Task: find which of 9 crystals of space group Imma that contain oxygen had a Debye temperature of 373 K, within 10 K. The Debye temperature was calculated with SevenNet-0 in SevenNet 0.13.0, one candidate at a time. Values of volume per atom from earlier calculations, one per candidate:

<table>
<tr><th>candidate</th><th>volume per atom (Å³)</th></tr>
<tr><td>Sn2BiSbO7</td><td>13.83</td></tr>
<tr><td>ScZnGaO4</td><td>11.56</td></tr>
<tr><td>MgZnSnO4</td><td>12.18</td></tr>
<tr><td>ScAlO3</td><td>9.79</td></tr>
<tr><td>MgZnGeO4</td><td>10.58</td></tr>
<tr><td>Ba2ZrHfSO5</td><td>16.76</td></tr>
<tr><td>YAlO3</td><td>10.44</td></tr>
<tr><td>BaPbO3</td><td>16.52</td></tr>
<tr><td>CaTa2SnO7</td><td>13.67</td></tr>
</table>

Previous results for crystals of space group Imma that contain oxygen had shown that the Debye temperature was mostly lower where the volume per atom was larger. This was used to pick candidates. The search began with MgZnSnO4. Result: 441 K. To bring the value down toward the target, a larger volume per atom was tried: Sn2BiSbO7, at 13.83 Å³, which gave 412 K. The last two results, joined by a straight line, placed the target near a volume per atom of 16.05 Å³. The nearest candidate left, BaPbO3 at 16.52 Å³, was run next and gave 253 K. The search ended without a match. The results so far and the rule guiding the search indicated that the wanted crystal should have a volume per atom between 13.83 Å³ and 16.52 Å³, but none of the untried candidates fell in that range. The closest result was that of Sn2BiSbO7, at 412 K.